Tuning the pressure to reach a chosen mean nearest-neighbour distance in AgCl (rock salt)

Here is the question. At which pressure does the mean nearest-neighbour distance of AgCl (rock salt) reach 2.6921 Å, within 0.0040 Å? We answer it with PET-OMAD-S calculations in UPET. There are runs at 0, 2, 4 and 6 GPa. Those are the only settings we can use.

We start at 0 GPa. The result is 2.7230 Å. The value came out too high. What we know is that pressure usually brings the atoms closer together. So 2 GPa is the sensible next step. It gives 2.6919 Å. That is close enough to the target. The search took two runs.